We search 12 point defects in crystals that contain hafnium for a change in volume per atom of -1.332 %, within 0.200 %, calculating one candidate at a time with r2SCAN+D3(BJ) in VASP. For reference, the table lists the distance to the site's neighbours of each candidate, taken from earlier calculations.

| candidate | crystal structure | defect | mean distance to neighbours (Å) |
|---|---|---|---|
| HfNbSnS6 | P3m1 | Ta-doped, cell of 36 atoms | 2.47 |
| Hf2Sn2Se5S3 | Pm | Cl-doped, cell of 24 atoms | 2.74 |
| HfTaTe4 | P-3m1 | Bi-doped, cell of 24 atoms | 3.00 |
| HfTi4Se5S5 | P3m1 | 6.67% As | 2.52 |
| ZrHf4S10 | C2/m | 10% As | 2.70 |
| ZrHfTa2Se8 | P2/m | 12.5% As | 2.61 |
| ZrHfTeS3 | P3m1 | V-doped, cell of 24 atoms | 2.45 |
| Hf2Se3S | P-3m1 | As-doped, cell of 36 atoms | 2.64 |
| ZrHf2Se4S2 | Cm | As-doped, cell of 27 atoms | 2.65 |
| Hf4TeSe7 | P3m1 | 14.3% Cl | 2.65 |
| HfTiSe2S2 | P2/m | Sb-doped, cell of 24 atoms | 2.64 |
| ZrHfSn2Se4S4 | C2/m | 25% N | 2.10 |

Since earlier results for point defects in crystals that contain hafnium show that a larger distance to the site's neighbours mostly comes with a larger change in volume per atom, we choose the next candidate with this in mind.

Sb-doped HfTiSe2S2 is calculated first, and its change in volume per atom is 2.485 %. The result is too high, so we pick ZrHfSn2Se4S4 with 25% N, which has a smaller distance to the site's neighbours of 2.10 Å. Its calculation gives -5.147 %. On a straight line through the last two points, the target corresponds to a distance to the site's neighbours of about 2.37 Å. We therefore take V-doped ZrHfTeS3, whose distance to the site's neighbours of 2.45 Å is the closest left, and obtain -3.128 %. The result is too low, so we pick HfTi4Se5S5 with 6.67% As, which has a larger distance to the site's neighbours of 2.52 Å. Its calculation gives -0.608 %. A linear estimate based on the last two results gives a distance to the site's neighbours of about 2.50 Å, and Ta-doped HfNbSnS6, with 2.47 Å, is closest among the remaining candidates. Its result is -1.357 %. This is the crystal we were looking for, so the search ends here after five runs.